The formation energy of crystals of space group C2/m: a search for a given value

Of 15 crystals of space group C2/m, the aim was to identify one with a formation energy of -2.36 eV/atom, to within 0.10 eV/atom. The formation energy was obtained with SevenNet-0 in SevenNet 0.13.0, candidate by candidate. Earlier calculations had provided the mean nearest-neighbour distance for every candidate. These values are given in the following table.

| candidate | mean nearest-neighbour distance (Å) |
|---|---|
| ZrO2 | 2.0314 |
| HfTiO4 | 1.9819 |
| Zr2Nb3N5 | 2.2228 |
| CdPb5S6 | 2.8486 |
| Al5Ni3Cu2 | 2.4158 |
| Ti7C2N5 | 2.1216 |
| Mg5CuO6 | 2.0694 |
| MgZnSiSe4 | 2.4048 |
| CoCuAu2 | 2.6756 |
| Cd8Ni3Ir3 | 2.6664 |
| MgZnSnSe4 | 2.5409 |
| Pb2OF5 | 2.1426 |
| MgZnGeSe4 | 2.4550 |
| Ta5NbC6 | 2.2332 |
| Cr2CuS4 | 2.3096 |

Previous results for crystals of space group C2/m indicated that the mean nearest-neighbour distance and the formation energy mostly rose together, with a larger mean nearest-neighbour distance usually meaning a higher formation energy. This informed the selection.

The search began with MgZnGeSe4, which gave -0.49 eV/atom.

Since the result was too high, the next candidate was chosen with a smaller mean nearest-neighbour distance. This was ZrO2 (2.0314 Å), which gave -3.33 eV/atom.

A linear estimate from the last two results put the target near a mean nearest-neighbour distance of 2.1761 Å. The closest remaining candidate was Pb2OF5 (2.1426 Å), which gave -1.81 eV/atom.

A straight line through the last two results gave about 2.1024 Å for the mean nearest-neighbour distance at the target. The candidate left closest to this was Ti7C2N5, at 2.1216 Å, and it gave -1.58 eV/atom.

Contrary to the rule of thumb, Ti7C2N5 moved the result away from the target. The mean nearest-neighbour distance evidently did not decide the outcome on its own, and the search went on. As the result lay above the target, Mg5CuO6 was taken next for its smaller mean nearest-neighbour distance of 2.0694 Å, and it gave -2.34 eV/atom.

With this result the crystal being looked for had been found, after five runs.